Among 10 crystals of two elements, one with a maximum zone-centre phonon frequency without LO shift of 507 cm⁻¹ is sought, within 8 cm⁻¹. The candidates are calculated one by one with WC in Quantum ESPRESSO.

Earlier calculations give the mean nearest-neighbour distance for every candidate. They are listed here.

```
candidate    structure  mean nearest-neighbour distance (Å)
HgO        zinc blende                                2.258
YZn          CsCl type                                3.045
BaSn3       Cu3Au type                                3.456
NaBr         rock salt                                2.976
KBr          rock salt                                3.288
InN          rock salt                                2.325
HfN          rock salt                                2.253
RbBr         rock salt                                3.433
CsBr         rock salt                                3.608
CsI          rock salt                                3.833
```

Among crystals of two elements, a larger mean nearest-neighbour distance usually goes with a lower maximum zone-centre phonon frequency without LO shift. The search uses this to pick the next candidate. The search starts with RbBr. The result is 83 cm⁻¹. This is too low. So a crystal with a smaller mean nearest-neighbour distance is next: HfN, with 2.253 Å. It gives 505 cm⁻¹. This crystal meets the target. No further candidates were checked.